Suppose we want the minimum direct gap of ZnCdTeSe (P3m1) to be 1.136 eV, give or take 0.020 eV. What biaxial strain in the (10-10) plane is needed? Calculations with GLLB-SC, using GPAW 26.7.0, will tell us. The crystal structures used here had already been relaxed with PBE, which is a different method. You cannot pick any setting you like, though. A run can be carried out at -1.5, 0, +1.5 and +3 % only.

We begin at 0 %, which gives 1.331 eV.

We are above the target, and we cannot tell from one result which way to go. A run at +1.5 % gives 1.127 eV.

The result is close enough to the target value of 1.136 eV, so no further runs are needed.